Using VASP with PBE+D3(BJ), the search determines the share of Te replaced by S at which the volume per atom of Bi2Sb2Te3Se3 (Pm) equals 27.401 Å³, within a tolerance of 0.200 Å³. The available settings are 0, 33.3, 66.7 and 100 %, and runs at any other setting are not possible.

At 0 %, the starting point, the result is 29.840 Å³. With the starting setting at the edge of what is available and its result above the target, the search can only proceed in one direction. It moves to 33.3 %, where the calculation returns 28.392 Å³. Drawing a straight line through the two most recent results puts the target near 56 %, so the next run uses the closest available setting, 66.7 %, and obtains 27.273 Å³. This meets the target within the allowed tolerance, and the search ends with three runs in total.